Here, MACE-MPA-0 calculations in MACE 0.3.16 locate the biaxial strain in the (11-20) plane that gives MgZn3O4 (P3m1) an in-plane stress of 1.89 GPa to within 0.20 GPa. Runs are possible at -1, -0.5, +0.5 and +1 % only.

A first run at −1 % returns −1.72 GPa. The current value is too low. It is known that more stretching needs more tensile stress. This points the search to +0.5 %, and the run there gives 0.89 GPa. A straight line through the last two runs reaches the target at about +1.07 %. The nearest available setting is +1 %, and it gives 1.80 GPa. The value falls within the tolerance of the target, which ends the search.